This record asks which of 10 crystals of space group R-3 has a minimum direct gap of 1.449 eV, to within 0.100 eV. The minimum direct gap is calculated for one candidate at a time with TPSS in VASP. The calculations use structures previously relaxed with a different method, PBEsol.

For reference, the mean atomic mass of every candidate is given below.

```
candidate,mean atomic mass (u)
NaNbO3,32.78
MgTiO3,24.03
MgSiO3,20.08
MgTiS3,33.67
MgTiSe3,61.82
Ba2TaBiO6,76.06
BaZrB2O6,34.62
BaV2Ni2O8,37.28
MgCdC2O6,25.67
CaTi4P6O24,22.90
```

The choice was guided by earlier results for crystals of space group R-3: where the mean atomic mass is higher, the minimum direct gap is mostly smaller.

The search begins with MgCdC2O6, whose minimum direct gap comes out at 4.820 eV. The value is above the target, so MgTiSe3 is chosen for its higher mean atomic mass of 61.82 u. Its result is 0.663 eV. With the result too low, the next choice is BaV2Ni2O8, which has a lower mean atomic mass (37.28 u). The calculation gives 1.432 eV. As this is close enough to the target of 1.449 eV, no further crystals were examined.